This record addresses the following question: at which biaxial strain in the (001) plane does the band gap of HfTiO4 (I-4m2) reach 4.430 eV, within 0.010 eV? The answer is determined by calculations with GLLB-SC in GPAW 26.7.0. Structural relaxation was carried out separately, with PBE, before the properties were computed. Calculations are available only at the following settings: -0.75, 0, +0.75 and +1.5 %.

The search begins at +1.5 %, where the result is 4.191 eV. A value that is too low at the outermost setting leaves only one direction open. This was the outcome of the first run, and the search continued with +0.75 %, which gave 4.260 eV. From the last two points, a linear estimate puts the target at roughly −1.10 %. The nearest setting is −0.75 %, where the result is 4.423 eV. This value lies within the tolerance of the target, and the search stops after three runs.